Screening crystals with the rock-salt structure for a target density

The aim is to find, among 11 crystals with the rock-salt structure, one with a density of 2.87 g/cm³, within 0.20 g/cm³. We calculate the density for one candidate at a time with SCAN in VASP 6.6.1.

The mean atomic mass is already known for every candidate and is listed below.

```
candidate  mean atomic mass (u)
ZnS                        48.7
KCl                        37.3
NaF                        21.0
YP                         59.9
ZrC                        51.6
LiF                        13.0
ScN                        29.5
ZrSi                       59.7
ZrGe                       81.9
TiN                        30.9
LaO                        77.5
```

Among crystals with the rock-salt structure, a higher mean atomic mass has mostly gone with a higher density in earlier results, and the search uses that as a guide.

Starting with ZrC, we get 6.58 g/cm³.

The result is above the target, so the next candidate should have a lower mean atomic mass. LiF, with 13.0 u, comes out at 2.75 g/cm³.

This is the crystal the search was after, found after two runs.